Among 14 crystals that contain fluorine, we look for a volume per atom of 18.19 Å³. A deviation of up to 0.30 Å³ is accepted. Candidates are calculated one by one with r2SCAN+D3(BJ), using VASP 6.6.1. Each candidate has a known mean atomic mass, as follows:

| candidate | structure | mean atomic mass (u) |
|---|---|---|
| RbNaF2 | R-3m | 36.61 |
| SnF4 | I4/mmm | 38.94 |
| AgF2 | Pbca | 48.62 |
| MgAg2F12 | P-4m2 | 31.20 |
| LiF | I4/mmm | 12.97 |
| RbKGeF6 | P3m1 | 34.58 |
| SnH4N2F2 | C2/m | 20.97 |
| CuF2 | Pbca | 33.85 |
| HgGeF6 | P4/mmm | 48.40 |
| ScNbF8 | Amm2 | 28.98 |
| HgF | I4/mmm | 109.79 |
| InAuF4 | Cmmm | 64.63 |
| AuF | I4/mmm | 107.98 |
| NaTlF2 | R-3m | 66.34 |

We use a trend from earlier results. In crystals that contain fluorine, the volume per atom is mostly larger when the mean atomic mass is higher. For MgAg2F12, the first candidate, the volume per atom is 14.42 Å³. The result is below the target. Next: a crystal with a higher mean atomic mass, namely NaTlF2 (66.34 u). Result: 15.96 Å³. Since the result is too low, we choose a crystal with a higher mean atomic mass. This is AuF, at 107.98 u. Its result is 15.52 Å³. AuF breaks the rule of thumb. Its result moved away from the target. Clearly mean atomic mass is not the only factor. We go on. Since the result is too low, we choose a crystal with a higher mean atomic mass. This is HgF, at 109.79 u. Its result is 18.03 Å³. So the search ends with this crystal, close enough to 18.19 Å³.